Which of 10 sheets that contain tellurium has a maximum atomic spin moment of 2.0 μB, to within 0.1 μB? Calculations with PBE in GPAW, one candidate at a time, answer this. The geometries used here come from an earlier relaxation with PBEsol.

Earlier calculations give the following densities of states near the Fermi level for the candidates.

| candidate | DOS within 0.2 eV of the Fermi level (states/eV per atom) |
|---|---|
| NbVTe4 | 0.510 |
| MoGeTe3 | 0.520 |
| HfVTe2Se2 | 0.478 |
| VFeTe2S2 | 0.421 |
| FeRuTeC | 0.805 |
| MnFeTe2 | 0.609 |
| CrWGe2Te6 | 0.465 |
| CrWSn2Te6 | 0.752 |
| VTeSe | 0.301 |
| CoBi2Te4 | 0.384 |

For sheets that contain tellurium, previous results suggest that the maximum atomic spin moment is usually larger when the density of states near the Fermi level is higher. This steers the search.

For NbVTe4, the first candidate, the calculated maximum atomic spin moment is 1.1 μB.

Too low, then, so we look for a higher density of states near the Fermi level and pick MnFeTe2 (0.609 states/eV per atom). The result is 2.0 μB.

That matches the target of 2.0 μB, and the search stops after two runs.